The search looked for a formation energy of -2.08 eV/atom, within 0.07 eV/atom, among 10 crystals that contain indium. Each candidate was calculated in turn in the unnamed plane-wave code at the PBE level. Earlier calculations had given the mean nearest-neighbour distance for each candidate, listed in the table below.

| candidate | structure | mean nearest-neighbour distance (Å) |
|---|---|---|
| GaIn2AsP2 | P4mm | 2.582 |
| Ga2InAsP2 | P4mm | 2.525 |
| In3Cu5 | P-6m2 | 2.566 |
| Y2ScIn3N6 | Pm | 2.187 |
| Al2In3As3N2 | Cm | 2.207 |
| TiInO3 | cubic perovskite | 2.120 |
| GaIn2Sb2As | Cm | 2.632 |
| VInO3 | R32 | 2.054 |
| In6AsP5 | Cm | 2.437 |
| AlGa2In3As3P3 | P31c | 2.503 |

The search was guided by a trend seen earlier for crystals that contain indium: where the mean nearest-neighbour distance was larger, the formation energy was mostly higher as well.

The search began with Al2In3As3N2, which gave -0.22 eV/atom.

Too high. The search moved to a smaller mean nearest-neighbour distance and chose TiInO3, at 2.120 Å, which gave -2.05 eV/atom.

The crystal therefore met the requirement, and the search stopped here.